Finding the pressure that gives LiTa2AgO6 (Cmmm) a target effective hole mass

At which pressure does the effective hole mass of LiTa2AgO6 (Cmmm) come to 0.825 mₑ, within 0.007 mₑ? Calculations with PBE in VASP answer this. At present, the runs are limited to 0, 3, 6 and 12 GPa.

The first run, at 0 GPa, gives 0.905 mₑ.

With the first run at an extreme setting and a result above the target, there is no room to go further out. The search continues with 6 GPa and obtains 0.830 mₑ.

With the target of 0.825 mₑ met within the tolerance, the search ends.